**Finding the strain along [100] under uniaxial stress at which CoNiSiGe (P2_1) reaches a target uniaxial stress**

To find the strain along [100] under uniaxial stress that gives CoNiSiGe (P2_1) a uniaxial stress of -4.3 GPa (within 0.4 GPa), I ran a series of PET-OMat-S calculations in UPET. The set of settings is fixed at -2.4, -1.2, +1.2 and +2.4 %, and runs outside that set are not possible.

I started at -1.2 %, which gives -2.1 GPa. The value so far is too high. Since more stretching needs more tensile stress, the next setting to try is -2.4 %, which gives -4.5 GPa. That falls within the tolerance around the target, which ends the search.